### Progress on finding the biaxial strain in the (001) plane that gives SrTi2PbO6 (P4/mmm) the wanted mean nearest-neighbour distance

The question for this part of the work was at what biaxial strain in the (001) plane the mean nearest-neighbour distance of SrTi2PbO6 (P4/mmm) comes to 2.1133 Å, within 0.0006 Å. We answered it with PBEsol calculations in the unnamed code. Only the settings 0, +0.75, +1.5 and +2.25 % were available for runs, and no values between them have been computed.

Our starting point was 0 %, where the calculation gave 2.1089 Å. The value obtained so far was too low, and since stretching a crystal usually moves its atoms apart, the search moved to +1.5 %, which gave 2.1180 Å.

A straight line through the last two runs reaches the target at about +0.73 %. The nearest available setting is +0.75 %, and the run there gave 2.1137 Å. This lies within the tolerance, so the search ended here after three runs.